The question to be answered is at which biaxial strain in its plane the film height of PtSnSe4 (single layer) reaches 3.12 Å, within 0.01 Å. It is answered by calculations with PBE in VASP. Calculations can be carried out at the following settings only: -3, -1.5, 0, +1.5 and +3 %.

At 0 %, the calculation yields 3.02 Å. A value below the target is obtained, and a second point is needed to see the trend. At −1.5 %, the result is 3.07 Å.

A straight-line estimate from the last two runs gives approximately −3.0 %. The nearest possible setting, −3 %, is taken, and a value of 3.12 Å results. Since this lies within the tolerance, no further run is needed.

In the table that follows, the runs are reproduced in the sequence in which they were carried out.

| strain (%) | height (Å) |
|---|---|
| 0 | 3.02 |
| −1.5 | 3.07 |
| −3 | 3.12 |